The minimum direct gap of Na3V6N11 (P4bm) is to be brought to 2.89 eV, within 0.01 eV. The required biaxial strain in the (100) plane is found by runs with r2SCAN0, done in the unnamed plane-wave code. For the structures, an earlier relaxation with r2SCAN was used. The runs are limited to 0, +1.2, +2.4 and +3.6 %.

First, 0 % is tried. It gives 2.91 eV. Too high a value was returned by the first run. That run had been made at an extreme setting. For this reason the remaining candidates all lie on one side, and +2.4 % is taken next. The result is 2.84 eV. A straight line through the last two results points to about +0.7 %. The closest available setting, +1.2 %, gives 2.88 eV. The target of 2.89 eV is therefore reached within the tolerance. The search stops here.